The question was at which biaxial strain in the (0001) plane the minimum direct gap of YScGaN3 (P3m1) reached 1.767 eV, within 0.007 eV. We answered it with rVV10 calculations in VASP. The geometries came from an earlier relaxation with PBEsol. Runs were possible only at -2.25, -1.5, -0.75 and 0 %.

The search began at 0 %, which gave 1.816 eV.

The first run sat at the edge of the available settings, and its value came out too high. That left one side to search. -1.5 % came next and gave 1.722 eV.

We drew a straight line through the last two results. It hit the target near -0.78 %. We ran the closest setting, -0.75 %, and got 1.768 eV.

The result was close enough to the target of 1.767 eV. The search ended after three runs.